**Finding a crystal with a wanted mean nearest-neighbour distance among crystals that contain tellurium**

The question is which of 10 crystals that contain tellurium has a mean nearest-neighbour distance of 2.61 Å, within 0.01 Å. We calculate the mean nearest-neighbour distance with r2SCANh in VASP 6.6.1, one candidate at a time. The following table lists the mean atomic mass of each candidate, known before the search.

| candidate | mean atomic mass (u) |
|---|---|
| Mg3HgTe4 (P-43m) | 98 |
| Mg3ZnTe4 (P-43m) | 81 |
| ZnTe (P6_422) | 96 |
| Mg3BeTe4 (P-43m) | 74 |
| Li2CdSiTe4 (I-42m) | 83 |
| CdAu2SiTe4 (I-42m) | 131 |
| BeTe (zinc blende) | 68 |
| Mg3CdTe4 (P-43m) | 87 |
| CdCu2SiTe4 (I-42m) | 97 |
| HgTe (zinc blende) | 164 |

Earlier results for crystals that contain tellurium show that those with a higher mean atomic mass mostly have a larger mean nearest-neighbour distance. We use this to guide the choice of candidates. We started with Mg3CdTe4, which gives 2.80 Å. Since the value is too high, we picked BeTe, which has a lower mean atomic mass of 68 u. The result is 2.45 Å. From a linear estimate through the last two points, the target corresponds to a mean atomic mass near 77 u. The closest candidate left is Mg3BeTe4, at 74 u, which yields 2.61 Å. The result lies close enough to 2.61 Å, which makes this crystal the one we wanted. The search ended after three runs.